For Ni7PtSiGe7 (Cm), which biaxial strain in the (001) plane gives a volume per atom of 13.989 Å³, within 0.010 Å³? We answer this with calculations in SevenNet 0.13.0, using SevenNet-0. Only the settings -1.6, -0.8, 0, +0.8 and +1.6 % are available for calculation.

At +0.8 %, the starting point, the result is 13.910 Å³. As things stand the result is too low. We know that stretching a crystal usually gives it more volume, and this points towards +1.6 %. That setting gives 13.983 Å³. Since this is close enough to 13.989 Å³, the search ends at this point.